This search varies the pressure for Si6SnC3 (Cm) until its lattice parameter b comes within 0.01 Å of 2.89 Å. Each run uses GFN1-xTB in tblite 0.8.0. Runs are possible only at 0, 3, 6 and 9 GPa.

The first try uses 0 GPa and yields 2.93 Å. Because pressure usually shortens the lattice parameters, a value that is too high calls for a step toward 3 GPa. That run yields 2.89 Å. That is within the tolerance. The search ends after two runs.